## Matching a set minimum direct gap across crystals that contain indium

Candidates are calculated one after another until one has a minimum direct gap of 0.67 eV, within 0.10 eV. The pool holds 11 crystals that contain indium. The method is HSE06 in VASP 6.6.1. The crystal structures had been relaxed beforehand with PBEsol. The candidates and their known mean atomic masses are listed below.

```
candidate    structure  mean atomic mass (u)
Al2InN3           Immm                    35
AlGa2InO6           R3                    38
Sc3InN4         P4/mmm                    38
Al3InN4           P3m1                    31
Ga3InP4          P-4m2                    56
Al2InAsP2        I-4m2                    51
Ga2InN3           P3m1                    49
AlIn3Sb2P2          Cm                    85
Na2InH4ClO4     P4/nmm                    22
Al5In2As7        I-4m2                    64
ScAlInN3          P2_1                    38
```

For crystals that contain indium, the mean atomic mass and the minimum direct gap tend to move in opposite directions. A higher mean atomic mass usually means a smaller minimum direct gap. The search uses this pattern.

The calculation for Na2InH4ClO4 comes first. Its minimum direct gap is 5.27 eV. The value is too high. The search moves to a higher mean atomic mass. For Al5In2As7, with 64 u, the result is 1.95 eV. The last two results, joined by a straight line, suggest a mean atomic mass of about 80 u. Among those left, AlIn3Sb2P2 (85 u) is closest, and it gives 0.69 eV. This crystal meets the target of 0.67 eV. The search ends here.